## BN (wurtzite): the strain along [11-20] under uniaxial stress at which a target density is reached

The density of BN (wurtzite) is to be brought to 3.452 g/cm³, within 0.005 g/cm³, by choice of the strain along [11-20] under uniaxial stress. Runs at several settings are calculated with MACE-MPA-0 in MACE 0.3.16. Only the settings -1.5, 0, +1.5 and +3 % can be used for the runs.

At 0 %, a value of 3.521 g/cm³ is found in the first run.

It is known that stretching a crystal usually lowers its density. With the current value too high, the search was therefore moved to +3 %, which gave 3.450 g/cm³. With this, the target of 3.452 g/cm³ is met within the tolerance, and the search is ended.